Tuning the film height of ZrHfTaS6 (single layer) by biaxial strain in its plane

At what biaxial strain in its plane does ZrHfTaS6 (single layer) have a film height of 2.951 Å, within 0.005 Å? PBE runs in VASP are used to find out. Runs are possible only at 0, +0.75, +1.5 and +3 %.

Run one: 0 %, giving 3.001 Å.

Already at an end of the range, the first run gave a value that is too high. That leaves settings on one side only. Next is +1.5 %, which gives 2.953 Å. Close enough to 2.951 Å. The search stops after two runs.